At which share of Ti replaced by Zr does the density of TiO (P-62m) reach 6.9 g/cm³, within 0.1 g/cm³? We answer this with r2SCAN calculations in the unnamed plane-wave code. Keep in mind that runs are possible only at 0, 16.7, 50, 83.3 and 100 %.

The first run, at 16.7 %, gives 5.6 g/cm³. We are below the target and need a second point to find the direction. At 50 % the result is 6.1 g/cm³. We moved in the right direction, just not far enough. The next run, at 83.3 %, gives 6.7 g/cm³. A straight line through the last two runs reaches the target at about 94 %. The nearest setting available is 100 %, and it gives 6.9 g/cm³. With this, we are within the tolerance of the target, and no further runs are needed.

The following table summarises the runs discussed so far, from first to last.

```json
[
  {"share replaced (%)": 16.7, "density (g/cm³)": 5.6},
  {"share replaced (%)": 50, "density (g/cm³)": 6.1},
  {"share replaced (%)": 83.3, "density (g/cm³)": 6.7},
  {"share replaced (%)": 100, "density (g/cm³)": 6.9}
]
```